**Finding the biaxial strain in the (001) plane that gives ZnS (zinc blende) a chosen maximum zone-centre phonon frequency without LO shift**

For ZnS (zinc blende), what biaxial strain in the (001) plane gives a maximum zone-centre phonon frequency without LO shift of 289.9 cm⁻¹ within 1.0 cm⁻¹? Calculations with PBEsol, done in Quantum ESPRESSO, will tell us. Runs were not possible at arbitrary settings. We could use -3, -1.5, 0, +1.5 and +3 % and no others.

A first run at -3 % returns 299.6 cm⁻¹. We started at the edge of the range of settings. That result was too high, which left only the settings on one side as candidates. Of these, 0 % came next, with a result of 280.8 cm⁻¹.

The last two runs define a straight line, and it meets the target at about -1.5 %. Since -1.5 % is the nearest setting we can use, we run there and find 290.1 cm⁻¹. That is close enough to the target of 289.9 cm⁻¹, and no further runs were needed. In total the search took three runs.

For reference, all of these runs are collected in the following table, in the order they were carried out.

```
strain (%),"max. phonon at Γ, no LO shift (cm⁻¹)"
-3,299.6
0,280.8
-1.5,290.1
```